Target band gap of W3MoO12 (P4) and the corresponding biaxial strain in the (001) plane

At what biaxial strain in the (001) plane does W3MoO12 (P4) have a band gap of 0.40 eV, within 0.03 eV? This is determined by calculation, using PBE in CP2K 2026.2. The settings that can be calculated are -1.5, -0.75, 0 and +0.75 %. Values in between cannot be run.

A first calculation at +0.75 % yields 0.17 eV.
Starting from an extreme setting produced a value that is too low, so every remaining candidate lies on the opposite side. Running 0 % next yields 0.39 eV.
That is within tolerance. The required setting is 0 %, giving 0.39 eV against a target of 0.40 eV, found in two runs.